For Si3N4 (I-43d), the pressure is varied until the mean nearest-neighbour distance lies within 0.001 Å of 1.738 Å. The mean nearest-neighbour distance at each setting is calculated with TPSS in VASP. Runs are available only at 0, 3, 6 and 12 GPa.

The search starts at 0 GPa, where the value is 1.750 Å. The result so far is too high. Since pressure usually brings the atoms closer together, the next run uses 6 GPa, which gives 1.738 Å. The value falls inside the tolerance, and the search ends here.